The biaxial strain in the (001) plane at which the maximum zone-centre phonon frequency without LO shift of ZrO2 (P4_2/nmc) reaches 620.2 cm⁻¹, within 1.0 cm⁻¹, is determined from calculations with PET-OMAD-S in UPET. Only the settings 0, +1.2, +2.4 and +3.6 % could be sampled in the runs.

The search is started at 0 %, which yields 631.6 cm⁻¹. Since the value at the extreme setting used first was too high, the search was continued on the only remaining side, with +2.4 %. A value of 617.1 cm⁻¹ was obtained. With the target between the values obtained at 0 % and +2.4 %, the next run is placed at +1.2 % and gives 623.8 cm⁻¹. No setting was found within the tolerance. The target, 620.2 cm⁻¹, falls between the values for the neighbouring settings +1.2 % and +2.4 %, of which +2.4 % comes closest with 617.1 cm⁻¹. A straight line between them gives the target at approximately +1.8 %.